## Screening crystals that contain tin by volume per atom

One candidate at a time, calculations with SevenNet-l3i5 in SevenNet 0.13.0 determine the volume per atom until one of 12 crystals that contain tin gives 8.7 Å³ within 0.7 Å³. The following table lists the mean atomic mass of each candidate, which is already known.

```
candidate              mean atomic mass (u)
BaSnF4 (R-3m)                         55.34
Sr6GeSnO2 (Pmma)                      74.91
HfSi3Ge2Sn2O16 (Pmm2)                 37.56
TiSnPb2O6 (P4/mmm)                    67.70
La6ZnSnC2 (P4/mmm)                   104.16
Na2InSn (F-43m)                       69.88
SnCO4 (P4/nbm)                        32.45
Hf3SnS8 (I-42m)                       75.89
Sn2SN2 (Immm)                         59.50
Ge3Sn3N8 (R-3m)                       49.01
ZrSnSe4 (P-4m2)                       87.64
Cu3Ag3Sn2 (R3m)                       93.96
```

Earlier results for crystals that contain tin show that those with a higher mean atomic mass mostly have a larger volume per atom. This guides the choice of candidates.

The first result, for HfSi3Ge2Sn2O16, is 10.2 Å³.

Since the value lies above the target, the search picks SnCO4, whose mean atomic mass of 32.45 u is lower. It gives 9.0 Å³.

The search ends here, after two runs, with this crystal as the answer.